The task is to find the biaxial strain in the (001) plane at which MgZn2HgSe4 (Pmm2) has a mean nearest-neighbour distance of 2.532 Å, within 0.001 Å. Calculations with MACE-MPA-0, run in MACE 0.3.16, provide the answer. The available runs cover -1, -0.5, 0, +0.5 and +1 % and nothing in between.

A first run at 0 % returns 2.539 Å. So far the result is too high, and stretching a crystal usually moves its atoms apart. That points the search toward -0.5 %, where the value becomes 2.536 Å. A linear estimate based on the last two runs lands at about -1.17 %, so the next run uses -1 %, the nearest available setting. It gives 2.532 Å. With the target reached within the tolerance, no further runs are needed. In total the search took three runs.